We asked at which shear strain between [001] and [110] the minimum direct gap of ZnTe (zinc blende) reaches 1.066 eV, to within 0.010 eV, and answered this with PBEsol calculations in VASP. Runs could be performed only at 0, +2.25, +4.5 and +6.75 %.

A first run at 0 % gives 1.235 eV.

Because the first run was made at an extreme setting and its value came out too high, the search can move in one direction only. With +2.25 %, the result is 1.157 eV.

A straight line through the last two runs reaches the target at about +4.9 %. The nearest available setting is +4.5 %, which gives 1.072 eV.

The result falls within the tolerance, which completes the search after three runs.